Step by step: setting the volume per atom of LiMg7 (P-6m2) with the biaxial strain in the (0001) plane

For LiMg7 (P-6m2), we want to find the biaxial strain in the (0001) plane at which the volume per atom comes to 21.855 Å³, within 0.030 Å³. We answer this with calculations using PET-MAD-S 1.6 in UPET. We cannot choose any setting we like here. The only ones we can run are -1.5, -1, -0.5 and 0 %.

The search starts at 0 %, where the result is 22.229 Å³. At this point the result is too high. Here a basic fact helps us: stretching a crystal usually gives it more volume. Following it, we choose −0.5 % for the next run and obtain 22.045 Å³.

A straight line through the last two runs reaches the target at about −1.02 %. The nearest setting available is −1 %, and it gives 21.866 Å³. That result lies within the tolerance, and we can stop here. The search took three runs.